For Ga4GeSb2Te (I-42m), the question was at which share of Ga replaced by Al its longitudinal speed of sound would equal 3.89 km/s, to within 0.03 km/s. Runs with MACE-MPA-0 in MACE were made to answer it. The calculations were restricted to the settings 0, 25, 50, 75 and 100 %, and no other values were accessible.

Starting at 50 %, the first result was 4.19 km/s. The value was too high. Since one run alone did not show which way to go, a second run followed at 25 %, giving 4.02 km/s. A linear estimate from the last two runs put the target at about 6 %, so the next run was made at the nearest available setting, 0 %. It gave 3.89 km/s. The result lay within the tolerance of the target, so the search for 3.89 km/s was complete after three runs.